# On the pressure required for a given density in ScTaO4 (P-4m2)

The aim is to find the pressure at which ScTaO4 (P-4m2) has a density of 7.519 g/cm³, to within 0.010 g/cm³. Calculations were carried out with MACE-MPA-0 in MACE 0.3.16. Only the following settings can be computed: 0, 1.5, 3 and 4.5 GPa.

The search begins at 4.5 GPa, where the result is 7.652 g/cm³. So far the value is too high. It is known that pressure raises the density. The search therefore continues with 3 GPa, and the result is 7.588 g/cm³.

From a linear estimate based on the last two runs, about 1.4 GPa is expected to give the target. The calculation is therefore run at 1.5 GPa and returns 7.521 g/cm³. As this lies within the tolerance around the target value, 7.519 g/cm³, the search stops here after three runs.

For reference, the runs are summarised below in the order of their execution.

```
pressure (GPa)  density (g/cm³)
4.5                       7.652
3                         7.588
1.5                       7.521
```